# Finding the pressure at which PtSe2 (CdI2 type) reaches a target Fermi velocity

Calculations at the PBE+D3(BJ) level in VASP 6.6.1 were used to locate the pressure at which PtSe2 (CdI2 type) attains a Fermi velocity of 4.67 ×10⁵ m/s, to within 0.01 ×10⁵ m/s. Runs can be carried out only at 0, 0.5, 1, 1.5 and 2 GPa, with no intermediate settings.

Starting at 1.5 GPa, we obtain 4.80 ×10⁵ m/s. Being too high, this value called for a second run to establish the direction, and at 2 GPa we find 4.86 ×10⁵ m/s. A straight line through the last two runs reaches the target at about 0.42 GPa. The nearest available setting is 0.5 GPa, which gives 4.67 ×10⁵ m/s. This value is within the tolerance, so the search ends after three runs.